This memo describes a search among 11 crystals of three elements for one with a longitudinal speed of sound of 4.248 km/s, within 0.100 km/s. Candidates are calculated one by one with MACE-MPA-0 in MACE. The candidates and their volume per atom, as obtained in earlier calculations, are listed in the table below.

| candidate | structure | volume per atom (Å³) |
|---|---|---|
| Al2CuRu3 | P4/mmm | 13.39 |
| NaBiTe2 | Fdd2 | 34.33 |
| FeCoNi | I4mm | 11.28 |
| Al5CoPt | Cm | 14.49 |
| Nb5C2N3 | R-3m | 11.18 |
| TaMoN2 | P6_3/mmc | 10.40 |
| CaLiCu4 | Cmmm | 16.12 |
| GaPO4 | I-4 | 16.02 |
| Sc3BiO6 | R-3 | 13.12 |
| Ti3TaC4 | Pm-3m | 10.43 |
| ZrHf3N4 | Pmmm | 11.80 |

The selection relies on a trend seen in earlier results for crystals of three elements: those with a larger volume per atom mostly have a lower longitudinal speed of sound.

The search begins with ZrHf3N4. Its longitudinal speed of sound is calculated as 6.066 km/s.

With the result too high, a candidate with a larger volume per atom is selected, namely CaLiCu4 at 16.12 Å³. It yields 4.232 km/s.

The target is met by CaLiCu4, at 4.232 km/s. In total, two runs were required.